## Adjustment of biaxial strain in the (0001) plane to reach a specified volume per atom for PbBi6Te10 (R-3m)

For PbBi6Te10 (R-3m), the biaxial strain in the (0001) plane yielding a volume per atom of 33.052 Å³ to within 0.030 Å³ is sought. PBE+D3(BJ) calculations with Quantum ESPRESSO are used for this purpose. Calculations were restricted to -2.25, -1.5, -0.75 and 0 %.

The search is started at 0 %, where 33.489 Å³ is obtained.
The value obtained so far was too high. Since stretching a crystal usually gives it more volume, the search was moved to -1.5 %, where 33.034 Å³ was obtained.
The tolerance is therefore satisfied, and the search was completed after two runs.
The setting corresponding to exactly 33.052 Å³ is estimated by interpolation at roughly -1.441 %.